At which share of In replaced by Al does the lattice parameter b of GaIn4As5 (Cm) reach 4.02 Å, to within 0.01 Å? Calculations with r2SCAN in VASP 6.6.1 can answer that. The calculations can only be run at a fixed set of settings: 0, 37.5, 62.5, 75 and 100 %.

The first run, at 62.5 %, gives 4.11 Å. With the value too high and no direction yet known, the next calculation goes to 75 %. It returns 4.08 Å. Going by a straight line through the last two runs, the target should be near 100 %. The nearest setting, 100 %, produces 4.02 Å. Close enough: the search is complete.

The table below lists every run described above, in the order in which it was made.

```
share replaced (%)  b (Å)
62.5                 4.11
75                   4.08
100                  4.02
```